Which of 12 films with (100) faces has an ionisation energy of 5.256 eV, within 0.100 eV? Candidates are calculated one at a time with r2SCAN+D3(BJ) in VASP. Before these calculations, each structure was relaxed with PBE. Earlier calculations give the band gap of each candidate:

\begin{tabular}{lrrr}
\hline
candidate & crystal structure & film & band gap (eV) \\
\hline
CdSO4(100) & Pmn2\_1 & 13.2 Å & 3.393 \\
Al3AsP2(100) & I-4m2 & 5.9 Å & 0.621 \\
AgInTe2(100) & P-42\_1m & 3.7 Å & 0.764 \\
CuSbS2(100) & Pnma & 9.2 Å & 0.436 \\
SiO2(100) & rutile & 12.7 Å & 5.349 \\
In2AsP(100) & Pmn2\_1 & 8.6 Å & 1.315 \\
In3SbP2(100) & I-4m2 & 8.8 Å & 0.900 \\
Al2GaAs2N(100) & Imm2 & 7.6 Å & 1.713 \\
MgH2(100) & rutile & 13.5 Å & 3.947 \\
CdHg4Se5(100) & I-4m2 & 6.6 Å & 0.935 \\
ZnCd2S3(100) & I-4m2 & 8.1 Å & 2.180 \\
In2SeS2(100) & C2 & 9.9 Å & 1.260 \\
\hline
\end{tabular}

Among films with (100) faces, earlier results show that a larger band gap mostly goes with a higher ionisation energy. This guides the choice of candidates.

The first candidate is CdSO4(100), with an ionisation energy of 8.015 eV.

The result lies above the target, so the search moves to a smaller band gap. CuSbS2(100), at 0.436 eV, gives 4.645 eV.

The linear estimate from the last two results is a band gap of about 0.972 eV. The closest candidate left is CdHg4Se5(100), at 0.935 eV, which gives 5.573 eV.

Linear estimate: band gap of about 0.765 eV. Nearest remaining candidate: AgInTe2(100) (0.764 eV), giving 5.221 eV.

With this crystal the target 5.256 eV is met, and the search ends after four runs.